This section describes a search for the pressure that brings the mean nearest-neighbour distance of K5LiSe3 (P-62m) to 2.8872 Å, within a tolerance of 0.0040 Å. All runs used PBE in VASP 6.6.1. Runs could be performed only at 0, 1, 2 and 3 GPa.

At 0 GPa, the first calculation yields 2.9520 Å. At this point the value is too high. It is known that pressure usually brings the atoms closer together. Following this, we chose 1 GPa, which gives 2.9149 Å. A straight line through the last two runs reaches the target at about 1.7 GPa. The nearest available setting is 2 GPa, which gives 2.8876 Å. This meets the target of 2.8872 Å: the run at 2 GPa gives 2.8876 Å. The search needed three runs.